A search over shear strain between [100] and [001] for the wanted mean nearest-neighbour distance of Zr3HfN4 (Cmmm)

Take Zr3HfN4 (Cmmm). We change its shear strain between [100] and [001] until the mean nearest-neighbour distance is 2.253 Å, within 0.001 Å. The calculations are PET-OMat-S, done in UPET. There are runs at 0, +1.12, +2.25 and +3.38 %. Those are the only settings we can use.

We start at 0 %. The result is 2.272 Å.
With the extreme setting yielding an excessive value in the first run, the remaining candidates all lie on a single side. The subsequent calculation at +1.12 % returns 2.263 Å.
A linear estimate from the last two points puts the target near +2.4 %. We run at +2.25 %, the closest available setting. That gives 2.253 Å.
That is close enough to the target. The search took three runs.